### Determination of the strain along [010] under uniaxial stress that gives Al3AsPN (Imm2) a specified minimum direct gap

The objective is a minimum direct gap of 1.089 eV for Al3AsPN (Imm2), to within 0.003 eV, by adjusting the strain along [010] under uniaxial stress. Each run is an LAK calculation in VASP 6.6.1. Only the following settings can be evaluated: -1, -0.5, 0, +0.5 and +1 %.

An initial run is made at 0 % and gives 1.075 eV.
Since the result falls short of the target and the direction is not yet known, a further run is made at -1 %, giving 1.001 eV.
As the last step went the wrong way, the next setting, +0.5 %, is chosen on the other side. It gives 1.083 eV.
The previous step moved toward the target without reaching it. A run further on, at +1 %, yields 1.090 eV.
This meets the tolerance, and the search is complete after four runs.